To find the biaxial strain in the (111) plane that brings the minimum direct gap of SiSn (zinc blende) to 1.081 eV (within 0.020 eV), I ran a series of r2SCAN calculations with VASP. You can't pick an arbitrary value here. Runs are possible only at -0.75, 0, +0.75 and +1.5 %.

I started at 0 %, which gives 1.022 eV.

This falls short of the target. To find out which way to move, the next run is at -0.75 %, and it comes out at 1.082 eV.

The result is within the tolerance around the target, which ends the search after two runs.

For exactly 1.081 eV, interpolation between the runs gives about -0.737 %.